The task is to find the biaxial strain in the (0001) plane that brings the density of SnC (wurtzite) to 6.53 g/cm³, within 0.01 g/cm³, with PBE calculations in VASP. No settings other than -0.75, 0, +0.75 and +1.5 % were accessible to the calculations.

At +1.5 %, the first run yields 6.45 g/cm³.

The value so far is too low. Since stretching a crystal usually lowers its density, the next setting is +0.75 %, which gives 6.53 g/cm³. This falls within the tolerance, which concludes the search.